## Dependence of the strain normal to the plane of TiO (P-62m) on biaxial strain in the (0001) plane

Using GFN1-xTB in tblite, we search for the biaxial strain in the (0001) plane at which TiO (P-62m) has a strain normal to the plane of 0.8 %, to within 0.1 %. Calculations are available only at -1.5, -0.75, +0.75 and +1.5 %.

We begin at +1.5 %, which gives -0.8 %. It is known that a crystal that is stretched in a plane usually gets thinner across it. As the result was too low, the search moved to -0.75 % and obtained 0.4 %.

Drawing a straight line through the last two results gives about -1.50 % for the target. At -1.5 %, the nearest setting available, the result is 0.8 %. The result meets the target of 0.8 % within the tolerance, ending the search after three runs.

For reference, the table gives all runs in the sequence in which they were performed.

| strain (%) | normal strain (%) |
|---|---|
| 1.5 | -0.8 |
| -0.75 | 0.4 |
| -1.5 | 0.8 |